We search 11 crystals that contain phosphorus for a formation energy of −0.80 eV/atom within 0.07 eV/atom. The formation energy of each candidate is calculated separately with PBE+U in VASP 6.6.1.

For all candidates, the mean atomic mass is known in advance, as listed below.

```
candidate   structure  mean atomic mass (u)
MnNiPO5          C2/c                  28.1
BaCoPO5            C2                  38.4
CoAgP2O7         P2_1                  31.0
Ni3PO7            R3m                  29.0
Eu2Ni6PtP4     Pmn2_1                  75.0
VCd2PO7          P2_1                  38.1
Cr2RhP2O10     P2_1/c                  28.6
GdNi4P2      P4_2/mnm                  64.9
Mg3NiP2O9        C2/m                  22.5
Gd2TlP2        Cmc2_1                 116.2
Ni2BiPO6         Cmcm                  45.3
```

For crystals that contain phosphorus, earlier results link the mean atomic mass to the formation energy. Those with a higher mean atomic mass mostly have a higher formation energy. The search makes use of this trend.

The first calculation, for Cr2RhP2O10, gives −2.27 eV/atom.

Too low a result calls for a higher mean atomic mass. The candidate Eu2Ni6PtP4, at 75.0 u, gives −0.72 eV/atom.

A straight line through the last two results puts the target at a mean atomic mass of about 72.6 u. Of the remaining candidates, GdNi4P2 comes nearest, with 64.9 u. It gives −0.80 eV/atom.

This crystal is the one that was sought. Its value matches the target of −0.80 eV/atom within the tolerance.